In this exercise we ask at which pressure the change in volume per atom of ZnHgTeS (R3m) reaches -7.079 %, within 0.500 %. We answer it with r2SCAN calculations in GPAW 26.7.0. Only the settings 2, 4, 6 and 8 GPa are open to us, so we work with these.

At 8 GPa, the first calculation gives -10.753 %. We began at one end of the range and got a value below the target. The search can only continue in one direction now. Trying 4 GPa gives -6.199 %. With the target between the values at 4 GPa and 8 GPa, we choose 6 GPa next. This gives -8.626 %. Here the search runs out of settings. Between the neighbours 4 GPa and 6 GPa the result passes through -7.079 %, but neither lands within the tolerance. We report 4 GPa as the closest, with -6.199 %, and note that a straight line between the two results meets the target at about 4.7 GPa.

All of the runs so far are collected in the following table, listed in the order they were made.

```
pressure (GPa)  change in volume (%)
8                            -10.753
4                             -6.199
6                             -8.626
```